Share of Mo replaced by W as a control on the density of CrMoN2 (P-3m1)

This section traces a search for the share of Mo replaced by W at which the density of CrMoN2 (P-3m1) equals 11.79 g/cm³, within 0.20 g/cm³, based on PET-OMat-S calculations performed in UPET 0.3.1. Calculations are available only at the following settings: 0, 25, 50, 75 and 100 %.

The search opens with a run at 0 %, which gives 7.90 g/cm³. A value that is too low at the very end of the range leaves only one direction open. The search accordingly moves to 25 %, where the result is 8.85 g/cm³.

That moved toward the target without reaching it. Continuing in the same direction to 75 % gives 10.76 g/cm³. The value approached the target but did not reach it. Moving on to 100 %, the result is 11.71 g/cm³. With the result now inside the tolerance, the search ends. It required four runs in all.